The question is what biaxial strain in the (0001) plane brings the volume per atom of Mg2PBr (P3m1) to 22.35 Å³, give or take 0.06 Å³. It is settled by SevenNet-l3i5 calculations in SevenNet. Runs are possible only at -3.6, -2.4, -1.2 and 0 %.

First run at 0 %: the result is 23.12 Å³.

-2.4 % is tried next because the value so far is too high and stretching a crystal usually gives it more volume. The result is 22.32 Å³.

That meets the target: at -2.4 % the value is 22.32 Å³, against 22.35 Å³, after two runs.